### Adjustment of biaxial strain in the (001) plane to set the volume per atom of InCu6Bi (Pmm2)

At which biaxial strain in the (001) plane does the volume per atom of InCu6Bi (Pmm2) come to 15.768 Å³, within 0.020 Å³? Runs with PBE in VASP were made to find out. Only the settings 0, +1.2, +2.4 and +3.6 % were available for the runs.

The run at 0 % came first and gave 15.552 Å³.

The result up to this point was too low, and stretching a crystal usually gives it more volume. The search therefore went on with +2.4 %, which gave 15.779 Å³.

That met the target of 15.768 Å³ within the tolerance, so the search stopped.